Question: which of 9 boron-doped crystals that contain carbon reaches a substitution energy of 1.58 eV, within 0.09 eV? Candidates are taken one by one and calculated with SevenNet-0 in SevenNet 0.13.0. The change in volume per atom of each candidate is known from earlier calculations:

```
candidate	crystal structure	defect	change in volume (%)
TaNb5C6	R32	B-doped, cell of 24 atoms	1.10
Zr3CN2	C2/m	B-doped, cell of 24 atoms	0.85
SiC	R3m	B-doped, cell of 40 atoms	1.15
Zr2Hf2CN3	R3m	B-doped, cell of 32 atoms	1.14
Si3C	P3m1	B-doped, cell of 36 atoms	-1.92
Si5SnC6	P3m1	B-doped, cell of 48 atoms	0.35
ZrHf3C3N	R3m	B-doped, cell of 32 atoms	0.67
Hf2SiC	Imm2	B-doped, cell of 32 atoms	0.88
HfTa2Nb2C5	R3m	B-doped, cell of 30 atoms	0.67
```

Earlier results for boron-doped crystals that contain carbon show that those with a larger change in volume per atom mostly have a higher substitution energy. This guides the choice of the next candidate.

The first candidate is B-doped Si3C, with a substitution energy of −0.96 eV. The value falls short, so the next choice is B-doped ZrHf3C3N, with a larger change in volume per atom of 0.67 %. It comes out at 1.14 eV. Since the value lies below the target, we take B-doped TaNb5C6, whose change in volume per atom is larger at 1.10 %. Its result is 0.78 eV. The result for B-doped TaNb5C6 moved away from the target, against the rule of thumb. So change in volume per atom alone does not settle it, and the search goes on. Since the value lies below the target, we take B-doped SiC, whose change in volume per atom is larger at 1.15 %. Its result is 1.59 eV. This crystal is the one that was looked for, so the search stops here.